## Finding the pressure that gives LaZrNO2 (Pmma) a set lattice parameter c

Task: find the pressure at which the lattice parameter c of LaZrNO2 (Pmma) reaches 5.9957 Å within 0.0060 Å, using r2SCAN calculations in VASP. The available settings are 0, 2.5, 5 and 10 GPa, and no others.

First, at 2.5 GPa, the result is 6.0100 Å. So far the value is too high, and pressure usually shortens the lattice parameters. This points to 10 GPa, giving 5.9336 Å. A linear estimate puts the target at about 3.9 GPa, so 5 GPa is next and gives 5.9824 Å. No setting meets the tolerance. 2.5 GPa and 5 GPa are neighbours whose results bracket 5.9957 Å, and the closer one is 5 GPa (5.9824 Å). Linear interpolation puts the target near 3.8 GPa.